Identification of a crystal with a prescribed mean nearest-neighbour distance among crystals that contain titanium

Which of 14 crystals that contain titanium has a mean nearest-neighbour distance of 2.70 Å, within 0.02 Å, is examined here with PBEsol in SIESTA 5.4.2, the mean nearest-neighbour distance being calculated for one candidate at a time.

For all candidates the mean atomic mass is available beforehand, as given below.

```
candidate,structure,mean atomic mass (u)
HfTi3Si4,Pmm2,54.3
Ba2TiTaO6,Fm-3m,59.9
Ba2ZrTiO6,Pmm2,51.0
TiGe,P6_3/mmc,60.2
Ti2AlC,P6_3/mmc,33.7
TiTaNbMo3,Cmm2,101.6
Cs2TiF6,P-3m1,47.5
TiV,Cmmm,49.4
Ti2SiN,P6_3/mmc,34.5
Hf2TiN3,C2/m,74.5
TiAgS2,R3m,55.0
Ba2TiNbS6,P-3m1,60.8
Ti3Ag,P6_3/mmc,62.9
TiO2,fluorite,26.6
```

Earlier results for crystals that contain titanium show that those with a higher mean atomic mass mostly have a larger mean nearest-neighbour distance. This trend was used to guide the choice of candidates.

Calculation of TiO2 as the first candidate yields 2.07 Å. The value is too low, and Hf2TiN3, having a higher mean atomic mass of 74.5 u, is therefore examined. It gives 2.17 Å. The result lies below the target. Accordingly, TiTaNbMo3, whose mean atomic mass of 101.6 u is higher, is calculated next and gives 2.71 Å. The target of 2.70 Å is reached by TiTaNbMo3, which gives 2.71 Å.